## Pressure as a control on the lattice parameter c of WS2 (P6_3/mmc)

At which pressure does the lattice parameter c of WS2 (P6_3/mmc) reach 11.3531 Å, within 0.0100 Å? We answer this with GFN1-xTB calculations in tblite. The calculations can be set up for the following settings and no others: 0, 1, 2 and 3 GPa.

At 0 GPa, the first calculation yields 11.5548 Å. So far the result is too high. We know that pressure usually shortens the lattice parameters. This points to 1 GPa as the next setting, which gives 11.4416 Å. Fitting a straight line to the last two results puts the target near 1.8 GPa. The run at 2 GPa, the nearest setting, gives 11.3504 Å. This meets the target of 11.3531 Å within the tolerance, and the search stops.